# Search over biaxial strain in the (0001) plane for a wanted density of InTe (P6_3/mmc)

The density of InTe (P6_3/mmc) is to reach 5.88 g/cm³ within 0.02 g/cm³. The biaxial strain in the (0001) plane needed is found by calculations with PET-MAD-S 1.6+D3(BJ) in UPET. The available settings are limited to -3.6, -2.4, -1.2 and 0 %.

At 0 % the value is 5.68 g/cm³. The result is too low, and stretching a crystal usually lowers its density. The search therefore continues with -2.4 %, giving 5.88 g/cm³. That matches 5.88 g/cm³ within tolerance, and the search stops here, after two runs.